At which biaxial strain in the (100) plane does the volume per atom of BaCa2PbO (P4/mmm) come to 27.42 Å³, within 0.03 Å³? This was determined from PBE calculations in Quantum ESPRESSO 7.5. Within this study, runs can be made at -0.5, 0, +0.5 and +1 % and at no other setting.

Starting from 0 %, we obtain 27.17 Å³. At this stage the result was too low. It is known that stretching a crystal usually gives it more volume, so +0.5 % was chosen next, giving 27.33 Å³. Linear estimation from the last two results places the target near +0.78 %, so we ran +1 %, which yields 27.49 Å³. Neither +0.5 % nor +1 %, which are neighbouring settings, gives a result within the tolerance, although the target of 27.42 Å³ lies between their values. The closest result is that of +1 %, namely 27.49 Å³. A linear estimate between the two points gives about +0.78 %.